The Debye temperature of 13 crystals that contain nickel is calculated one by one with PET-OMat-S in UPET until one comes within 9 K of 395 K.

Values of the volume per atom for all candidates come from earlier calculations and are shown here.

```
candidate   structure  volume per atom (Å³)
ZrHfNiP        P2_1/m                  16.5
ZrNiPt2Ge4         Pm                  17.1
SrNi2O6         P-31m                  12.6
Mn2CoNi        P4/mmm                  12.0
Ta2Ni          I4/mcm                  15.6
Ni2PtIrSi2       P3m1                  13.4
InNi3          I4/mmm                  13.0
NiPdSn2        Pmc2_1                  18.5
HfNi2PtSi4         Pm                  14.7
Ni4SiGe3       Pmn2_1                  13.3
Ni3Ag4Mo          R3m                  14.9
FeNi6            C2/m                  10.9
CoNi2Cu          C2/m                  11.0
```

Since earlier results for crystals that contain nickel show that those with a larger volume per atom mostly have a lower Debye temperature, the volume per atom of each candidate offered a guide to where its Debye temperature would lie.

For the first candidate, NiPdSn2, the calculated Debye temperature is 236 K.

This is below the target, and HfNi2PtSi4 is chosen next for its smaller volume per atom of 14.7 Å³. It yields 305 K.

With the value too low, a candidate with a smaller volume per atom follows. SrNi2O6, whose volume per atom is 12.6 Å³, gives 400 K.

With this, the search has found the crystal it was looking for after three runs.